## Determination of the biaxial strain in the (11-20) plane at which Mg4Zn3O7 (R3m) reaches a specified density

The aim is to determine the biaxial strain in the (11-20) plane for which Mg4Zn3O7 (R3m) attains a density of 5.259 g/cm³, within a tolerance of 0.020 g/cm³. The calculations are carried out in VASP with PBEsol. Calculations are available only at the following settings: -4.5, -3, -1.5 and 0 %.

At -1.5 %, the initial calculation yields 5.156 g/cm³. So far the result is too low. It is known that stretching a crystal usually lowers its density. The search therefore moves to -3 %, which yields 5.257 g/cm³. The deviation from the target is within the tolerance, and the search stops here.